## Matching a target Fermi velocity within a set of elemental crystals

Which of 11 elemental crystals has a Fermi velocity of 4.3 ×10⁵ m/s (tolerance 0.2 ×10⁵ m/s)? Candidates are evaluated sequentially with r2SCAN+rVV10 in the unnamed code. The mean nearest-neighbour distance of the candidates, known from previous calculations, is listed below.

\begin{tabular}{lrr}
\hline
candidate & structure & mean nearest-neighbour distance (Å) \\
\hline
Ru & hcp & 2.638 \\
Pd & R-3m & 2.738 \\
Ir & fcc & 2.711 \\
Rh & fcc & 2.679 \\
Rh & hcp & 2.668 \\
Ti & bcc & 2.844 \\
Ru & fcc & 2.669 \\
Ti & P6/mmm & 2.692 \\
Pd & fcc & 2.751 \\
Cu & R-3m & 2.511 \\
Pt & hcp & 2.725 \\
\hline
\end{tabular}

Previous results for elemental crystals establish a tendency for the Fermi velocity to be lower where the mean nearest-neighbour distance is larger. The search makes use of this.

1. For Pd (fcc), the first candidate, the calculated Fermi velocity is 2.9 ×10⁵ m/s.
2. The value falls short of the target. Ir, whose mean nearest-neighbour distance is smaller at 2.711 Å, is calculated next. It gives 8.2 ×10⁵ m/s.
3. From a linear fit to the last two results, the target corresponds to a mean nearest-neighbour distance near 2.740 Å. Pd (R-3m), at 2.738 Å, is calculated next: 2.4 ×10⁵ m/s.
4. The last two points, taken as linear, give a mean nearest-neighbour distance of about 2.729 Å for the target. The nearest remaining candidate, Pt with 2.725 Å, gives 4.3 ×10⁵ m/s.

This is the crystal that was sought, and the search ends.